Among 9 crystals of space group P2/c, a crystal with a Young's modulus of 59.3 GPa, within 4.0 GPa, is sought. Candidates are calculated one after the other with PET-MAD-S 1.6 in UPET 0.3.1. Below, the candidates are listed together with their mean nearest-neighbour distance, known from earlier calculations.

\begin{tabular}{lr}
\hline
candidate & mean nearest-neighbour distance (Å) \\
\hline
AlAgMo2O8 & 1.85 \\
PdSn2Pb2 & 2.85 \\
CaCuAuSn2 & 2.75 \\
LaSiGe & 2.66 \\
KSbSe2 & 2.76 \\
AuPdSn8 & 2.83 \\
CsSbSe2 & 2.82 \\
AlAgTe2O8 & 1.91 \\
Mg3SbAs & 2.71 \\
\hline
\end{tabular}

In choosing candidates, use is made of earlier results for crystals of space group P2/c, in which a lower Young's modulus was mostly found where the mean nearest-neighbour distance was larger.

1. A first calculation was made for AuPdSn8, giving 50.5 GPa.
2. The value is too low. The search moves to a smaller mean nearest-neighbour distance. For CaCuAuSn2, with 2.75 Å, the result is 57.5 GPa.

This crystal is therefore taken to be the one sought, and the search is concluded after two runs.